Among 10 crystals of space group Cm, I searched for the one whose band gap is 1.401 eV, with a tolerance of 0.080 eV. I calculated the band gap for each candidate in turn using LDA in CP2K. For the geometry of each crystal I used structures relaxed earlier with r2SCAN.

For every candidate the mean atomic mass was known beforehand, as shown in the table.

| candidate | mean atomic mass (u) |
|---|---|
| In3SbAsP | 95.35 |
| Mg5CdO6 | 27.49 |
| AlIn7N8 | 58.92 |
| AlGa3P2N2 | 40.76 |
| In4Cu5Sn | 89.57 |
| In4Ag5Sn | 111.73 |
| Mg5Se2S3 | 37.56 |
| Sc3Al3Ga2N8 | 29.21 |
| Si2GeC | 35.20 |
| Al4GaB3P8 | 28.62 |

Since earlier results for crystals of space group Cm show that a higher mean atomic mass mostly means a smaller band gap, I used the mean atomic mass to decide where to look next.

The search started with In3SbAsP, whose band gap turned out to be 0.000 eV. Since the result was below the target, I moved to a lower mean atomic mass and tried AlGa3P2N2 (40.76 u), which gave 0.268 eV. The value was too low. I therefore picked Mg5CdO6, with a lower mean atomic mass of 27.49 u, and got 1.941 eV. A linear estimate from the last two results pointed to a mean atomic mass of about 31.77 u. I picked Sc3Al3Ga2N8, with 29.21 u, as the closest remaining crystal and obtained 1.412 eV. So this is the crystal I was searching for, and I stopped at this point.